Calculations with PBE in CP2K were used to establish at which share of Ag replaced by Li the band gap of Ag2CO3 (P2_1/m) comes to 1.0 eV, with a tolerance of 0.2 eV. All structures were relaxed beforehand with PBEsol, and these geometries were kept for the present calculations. No settings other than 0, 25, 50, 75 and 100 % are accessible in the calculations.

The search was started at 50 %, where a value of 2.0 eV was obtained.

The value exceeds the target, and with a single point the direction of change is unknown. A second calculation at 0 % gave 0.5 eV.

From a straight line through the last two points, the target is expected at approximately 17 %, so the nearest available setting, 25 %, was used next, giving 1.0 eV.

With this result inside the tolerance, the search was concluded after three runs.